The question is at what thickness of a film with (100) faces the surface energy of TaNbP2 (Imm2) equals 2.400 J/m², give or take 0.007 J/m². Each run is a PBE calculation in GPAW 26.7.0. The available settings are 5, 6.6, 8.3 and 10 Å, and no others.

At 5 Å, the result is 2.295 J/m². We started at the end of the range, and the result came out too low. That leaves settings on one side only. Next is 8.3 Å, which gives 2.417 J/m². The target lies between the results at 5 Å and 8.3 Å, so the next run is at 6.6 Å. It gives 2.396 J/m². Good enough. The search is finished.